## Tuning the volume per atom of Si3Ge2C (P3m1) by pressure

We searched for the pressure that brought the volume per atom of Si3Ge2C (P3m1) to 17.13 Å³, to within 0.06 Å³, using PBEsol calculations in GPAW 26.7.0. Only a fixed set of settings was available for the simulations: 0, 2, 4 and 8 GPa.

At 0 GPa, the starting point, the result was 17.46 Å³.

The value so far was too high. Since pressure lowers the volume per atom, the next run used 2 GPa, which gave 17.10 Å³.

With that, the target of 17.13 Å³ was met, and the search stopped.